Among 11 crystals of space group P2/m that contain oxygen, we look for one with a mean nearest-neighbour distance of 1.9797 Å within 0.0070 Å, calculating the mean nearest-neighbour distance with PBEsol in VASP 6.6.1 for one candidate at a time. Each candidate comes with a known mean atomic mass, collected in the table below.

| candidate | mean atomic mass (u) |
|---|---|
| Na3Co3GeO8 | 30 |
| GaCd4CuO6 | 57 |
| Y4S3O3 | 50 |
| HfTiMo2O8 | 46 |
| TiGe4SnO8 | 42 |
| HfNb2VO8 | 45 |
| HfSi3O8 | 33 |
| Cd4SiSnO8 | 52 |
| Zr2HfNbO8 | 48 |
| Nb2PNO | 49 |
| GeSn3O8 | 46 |

Among crystals of space group P2/m that contain oxygen, a higher mean atomic mass mostly goes with a larger mean nearest-neighbour distance, according to earlier results. The search uses this to pick the next candidate. The search starts at Nb2PNO, whose mean nearest-neighbour distance is 2.1619 Å. The result is too high. A lower mean atomic mass points to TiGe4SnO8, with 42 u, and the calculation gives 1.9766 Å. This crystal is the one the search looks for, so it ends here.